For RuTe (zinc blende), the volume per atom is varied until the pressure comes within 0.8 GPa of -8.1 GPa. All runs use PBEsol in VASP. Runs are available only at 23.586, 24.077, 24.351, 24.568, 25.06, 25.551, 27.058 and 30.194 Å³.

At 23.586 Å³, the first result is 4.8 GPa. A value that is too high calls for a change of setting. It is known that a smaller volume means a higher pressure. This points to 25.06 Å³. With 25.06 Å³, the value is -2.2 GPa.

Still short of the target, though the last step helped. The search goes on to 27.058 Å³. There the value is -8.4 GPa. This is within the tolerance of the target. The search ends. By interpolation, exactly -8.1 GPa corresponds to about 26.961 Å³.

The following table collects the runs discussed above, from first to last.

| volume per atom (Å³) | pressure (GPa) |
|---|---|
| 23.586 | 4.8 |
| 25.06 | -2.2 |
| 27.058 | -8.4 |